For V3Sn (Pm-3n), the share of V replaced by Mo is adjusted until the density of states near the Fermi level comes to 1.425 states/eV per atom, within 0.010 states/eV per atom. The density of states near the Fermi level is calculated with BEEF-vdW in VASP. Runs are available only at 0, 4.17, 8.33 and 16.67 %.

At 4.17 %, the first run gives 1.369 states/eV per atom. This is too low. One run does not show which way to go, so a second run is made at 8.33 %. It gives 1.313 states/eV per atom. The last two runs, joined by a straight line, point to about 0.0 %. The next run is at 0 %, the nearest setting. It gives 1.424 states/eV per atom. The target of 1.425 states/eV per atom is reached within the tolerance. The search ends here after three runs.